Aim of this series: the thickness of a hydrogen-capped film with (111) faces giving Si (diamond) an electron affinity of 4.005 eV within 0.020 eV, found from runs with LDA in GPAW 26.7.0. Only the settings 6.3, 9.5, 12.6 and 15.8 Å were available for runs.

Run 1 was made at 6.3 Å and gave 3.716 eV.
The first run had used a setting at one end of the range, and its result was too low. Only settings on one side were left, so 12.6 Å came next. It gave 4.010 eV.
This result was close enough to the target of 4.005 eV, within the tolerance, and the search was finished.